Sought: one of 13 crystals of space group P3m1 with a transverse speed of sound of 6.006 km/s, within 0.100 km/s. Candidates are calculated one at a time with PET-MAD-S 1.6 in UPET. The mean atomic mass of each candidate is already known:

| candidate | mean atomic mass (u) |
|---|---|
| Zn2Cd2TeSe2S | 84 |
| Hf3TiAl2C2 | 83 |
| Si4SnC5 | 29 |
| CsRbHfF6 | 57 |
| SnPb5TeSe5 | 140 |
| GePbC2 | 76 |
| ZrTaNb2N4 | 64 |
| NbGaN2 | 48 |
| YAl2InN4 | 39 |
| HfNbSi | 100 |
| Zn4TeSe2S | 72 |
| Zn5CdTe5S | 92 |
| Ti3NbAl2N2 | 40 |

Within crystals of space group P3m1, earlier results show mean atomic mass and transverse speed of sound mostly moving in opposite directions, a higher mean atomic mass with a lower transverse speed of sound. This guides the search. For HfNbSi, the first candidate, the transverse speed of sound is 2.295 km/s. The result lies below the target, so Si4SnC5 is tried next, as its mean atomic mass is lower (29 u). It gives 5.950 km/s. That is close enough to the target, and this crystal is the one looked for.